Among 15 crystals of space group P3m1 that contain selenium, one with an elastic constant C33 of 98.0 GPa, within 2.0 GPa, is sought. The elastic constant C33 is obtained with PBE in GPAW 26.7.0, one candidate per run. For each candidate, the formation energy from earlier calculations is given below.

| candidate | formation energy (eV/atom) |
|---|---|
| ZnHgSe2 | -0.4470 |
| Zn3TeSeS | -0.6154 |
| MgHg2Te2Se | -0.4547 |
| CdHgSeS | -0.4122 |
| MgZnSe2 | -0.9726 |
| Cd2SeS | -0.6377 |
| BeCd2Te2Se | -0.4486 |
| Cd2TeSe | -0.5275 |
| Hg3TeSeS | -0.1824 |
| Zn5CdSeS5 | -0.7577 |
| Zn2TeSe | -0.5588 |
| Cd4TeSe2S | -0.5702 |
| Zn2CdSe3 | -0.6641 |
| GeSn2Te2Se | -0.2542 |
| Zn2HgTeSe2 | -0.4674 |

The candidates are crystals of space group P3m1 that contain selenium. For such crystals of space group P3m1 that contain selenium, earlier results link a higher formation energy with a lower elastic constant C33 in most cases. The choice relies on this link.

The first calculation, for BeCd2Te2Se, yields an elastic constant C33 of 90.1 GPa. To bring the value up, Cd2TeSe is calculated next, with a lower formation energy of -0.5275 eV/atom. It yields 68.6 GPa. The result for Cd2TeSe moved away from the target, against the rule of thumb, so formation energy alone does not decide the outcome. The search continues. Since the value is below the target, a crystal with a lower formation energy is chosen next. This is Zn5CdSeS5 (-0.7577 eV/atom), which gives 123.5 GPa. Joining the two most recent results by a straight line indicates a formation energy of about -0.6508 eV/atom. Among those left, Cd2SeS (-0.6377 eV/atom) lies nearest and gives 81.3 GPa. Fitting a straight line to the last two points gives a target formation energy near -0.6852 eV/atom. Zn2CdSe3, with -0.6641 eV/atom, is the nearest candidate left and gives 98.1 GPa. This crystal is the one that was looked for, and the search ends here.